For CoNiO2 (R-3m), we look for the biaxial strain in the (0001) plane at which the Fermi velocity comes to 1.89 ×10⁵ m/s, allowing 0.02 ×10⁵ m/s either way. We use PBEsol in SIESTA for each calculation. Only the settings -3.6, -2.4, -1.2 and 0 % can be used for the runs, so we have to pick from this list.

The calculation at 0 % comes first and gives 1.45 ×10⁵ m/s. Here is what we know so far: the first run used the end of the range, and its value is too low. The remaining settings all lie on one side of it. Trying -1.2 % next, we get 1.60 ×10⁵ m/s.

A straight line through the last two runs reaches the target at about -3.5 %. The nearest setting available is -3.6 %, and it gives 1.89 ×10⁵ m/s. That is close enough to the target of 1.89 ×10⁵ m/s, so the search stops here after three runs.